A search among crystals that contain aluminium for a target lattice thermal conductivity at 300 K

This section searches 9 crystals that contain aluminium for one whose lattice thermal conductivity at 300 K equals 190.76 W/(m K), allowing a deviation of 9.00 W/(m K). Each candidate is calculated separately in VASP 6.6.1 with r2SCAN. For each candidate, the Debye temperature has been determined in previous calculations, as summarised in the table below.

```
candidate	structure	elastic Debye temperature (K)
AlN	rock salt	1243.52
GaAlSb2	R3m	278.82
AlN	P4_2/mnm	878.35
AlN	wurtzite	967.71
AlGa2SbAs2	P3m1	328.67
Al2GaSbAs2	P3m1	339.85
AlN	NiAs type	1149.22
GaAlP2	R3m	499.82
AlN	R3m	968.53
```

Earlier results for crystals that contain aluminium show that those with a higher Debye temperature mostly also have a higher lattice thermal conductivity at 300 K. This tendency guides the choice of candidates here. For AlN (wurtzite), the first crystal considered, the lattice thermal conductivity at 300 K comes out as 336.11 W/(m K). To lower the result, a candidate with a lower Debye temperature is selected, namely GaAlP2 (499.82 K). It yields 54.69 W/(m K). Since the result falls short of the target, the next candidate is chosen with a higher Debye temperature. This is AlN (P4_2/mnm), with a Debye temperature of 878.35 K, and its calculation yields 247.49 W/(m K). After three runs, the search ends without a match. The results so far, read together with the rule that guided the search, place the wanted crystal at a Debye temperature between 499.82 K and 878.35 K. However, none of the remaining candidates falls within this interval. The closest result was that of AlN (P4_2/mnm), at 247.49 W/(m K), against a target of 190.76 W/(m K).